Problem: 8 crystals that contain gallium are candidates for a shear modulus of 22.15 GPa, within 1.00 GPa. We calculate them one by one with PET-MAD-S 1.6 in UPET. From earlier calculations, the candidates have the following values of formation energy.

```
candidate       structure  formation energy (eV/atom)
La2Al3Ga3PdPt3       P3m1                       -0.97
Al3GaP4             P-43m                       -0.68
Al3GaF12            Im-3m                       -3.62
GaIn4As5              I-4                       -0.39
GaIn3BiP3            Pmm2                       -0.25
GaAg6Sn              Pmm2                        0.02
GaIn4Sb5             Imm2                       -0.23
AlGa3TlP5             R3m                       -0.40
```

Earlier results for crystals that contain gallium show that a higher formation energy mostly goes with a lower shear modulus. This guides the choice.

First, AlGa3TlP5. Its shear modulus comes out as 41.91 GPa. Too high, so the next pick has a higher formation energy: GaIn4Sb5, -0.23 eV/atom, giving 22.45 GPa. Its value matches 22.15 GPa within the tolerance, so this is the crystal looked for.